## Searching over the strain along [010] under uniaxial stress for a wanted transverse strain of CdNiCl4 (C2/m)

At which strain along [010] under uniaxial stress does the transverse strain of CdNiCl4 (C2/m) reach -0.307 %? We allow a tolerance of 0.070 % and find the answer with rVV10 calculations in VASP 6.6.1. To answer this, we work with a short list of settings: -2.4, -1.2, +1.2 and +2.4 %. No other settings can be used for the runs.

The first run, at -1.2 %, gives 0.346 %.

Let us use what we know from physics. The current value is too high, and a crystal that is stretched in one direction usually shrinks across it. That points us toward +1.2 %, and the calculation gives -0.350 %.

This is close enough to the target of -0.307 %, so the search ends after two runs.

An interpolation between the runs places exactly -0.307 % at roughly +1.05 %.